**Finding the strain along [100] under uniaxial stress that gives NiAuSn (I4/mmm) a chosen volume per atom**

The aim is to find the strain along [100] under uniaxial stress at which NiAuSn (I4/mmm) has a volume per atom of 16.73 Å³, within 0.01 Å³. Method: LDA in SIESTA. The available settings are -1.5, -0.75, 0, +0.75 and +1.5 %, and no others can be run.

Starting at 0 % gives 16.64 Å³. So far the result is too low. Because stretching a crystal usually gives it more volume, the search moves to +1.5 %, which gives 16.72 Å³. +1.5 % gives 16.72 Å³. That meets the target, after two runs.